Among 11 point defects in crystals that contain sulfur, the aim was to find one whose change in volume per atom is 0.551 %, give or take 0.100 %. Each candidate was calculated in turn with MACE-MPA-0, using MACE.

The candidates' distances to the site's neighbours, from calculations done earlier, are set out in this table:

```
candidate  crystal structure                      defect  mean distance to neighbours (Å)
Zn4SeS3                   Pm                    12.5% Ga                           2.3933
InS                     Pnnm  Cd-doped, cell of 32 atoms                           2.6625
Cd2HgTeS2               P3m1  Cl-doped, cell of 24 atoms                           2.9993
Cd5SeS4                  R3m   N-doped, cell of 30 atoms                           2.2276
Zr2CS               P6_3/mmc   N-doped, cell of 32 atoms                           2.3239
Zn2SeS                  P3m1                    8.33% Sb                           2.5645
Cu2HgSnS4              I-42m  Pb-doped, cell of 32 atoms                           2.6216
CuInS2                 I-42d   C-doped, cell of 32 atoms                           2.0338
KFeS2                   C2/c  Se-doped, cell of 32 atoms                           2.2993
Cd5HgTe5S               P3m1  Sb-doped, cell of 36 atoms                           2.8250
SnS                     Pnma  Ca-doped, cell of 32 atoms                           2.7803
```

Earlier results for point defects in crystals that contain sulfur show that those with a larger distance to the site's neighbours mostly have a larger change in volume per atom, and I used that to guide the choice. The first candidate was N-doped Zr2CS, with a change in volume per atom of −0.448 %. With the result too low, I turned to Zn2SeS with 8.33% Sb, which has a larger distance to the site's neighbours (2.5645 Å), and obtained 0.913 %. A linear estimate based on the last two runs points to a distance to the site's neighbours of about 2.5005 Å, so I took Zn4SeS3 with 12.5% Ga, whose distance to the site's neighbours of 2.3933 Å is the nearest remaining. It gave −0.286 %. I've come to the end of the search without finding a match. Going by the results so far and the rule we've been searching by, the crystal we want should have a distance to the site's neighbours between 2.3933 Å and 2.5645 Å, but none of the candidates I haven't yet tried falls in that range. Over three runs in all, the nearest I got was Zn2SeS with 8.33% Sb, at 0.913 %.